Among 9 crystals of three elements, the search looks for one whose band gap comes to 2.5 eV, give or take 0.2 eV, calculating candidates one by one with v2-sregTM in VASP 6.6.1. The crystal structures used here had previously been brought to equilibrium with HSE06.

For every candidate, the mean atomic mass is known in advance and given in the following table.

| candidate | mean atomic mass (u) |
|---|---|
| V2Zn2O7 (C2/m) | 31 |
| CaCu2S2 (P-3m1) | 46 |
| ZrSiO4 (F-43m) | 31 |
| CaPb2O5 (C2/c) | 67 |
| CaCu2Se2 (P-3m1) | 65 |
| Ga2In3P5 (I-4m2) | 64 |
| HfSiO4 (F-43m) | 45 |
| ZnSiN2 (Pna2_1) | 30 |
| AlWO4 (C2/m) | 46 |

The choice is guided by a trend seen in earlier results for crystals of three elements: those with a higher mean atomic mass mostly have a smaller band gap. The calculation begins with AlWO4 and returns 1.2 eV. Since the value is below the target, the search moves to a crystal with a lower mean atomic mass, namely V2Zn2O7 (31 u), which gives 2.5 eV. This result is close enough to the target of 2.5 eV, which makes this crystal the one sought.